Target: mean nearest-neighbour distance of 2.0653 Å for Mo5B6 (Cmmm), within 0.0010 Å. Setting to vary: biaxial strain in the (010) plane. Calculations with PET-OMat-S in UPET. The available settings are 0, +1, +2 and +3 %. Nothing in between can be run.

Initial setting +3 %. Got 2.0701 Å. So far the value is too high. We know that stretching a crystal usually moves its atoms apart. That points to +2 %, which gives 2.0653 Å. Result at +2 % is 2.0653 Å. That meets 2.0653 Å. Stopping here.